The question was at which biaxial strain in the (10-10) plane the volume per atom of Li2Cr3TeO8 (R-3m) reaches 11.39 Å³, to within 0.02 Å³. I've tried to answer it with PET-OMat-S calculations in UPET 0.3.1. I should mention that I'm limited to 0, +0.75, +1.5 and +2.25 %, and runs at any other setting aren't possible.

Starting at +0.75 %, I obtained 11.49 Å³.
Because stretching a crystal usually gives it more volume, a value that is too high tells you which side of the range to search. I therefore went to 0 % and got 11.38 Å³.
That falls within the tolerance, so no further runs were needed.
Exactly 11.39 Å³ would, by interpolation between the runs, correspond to about +0.068 %.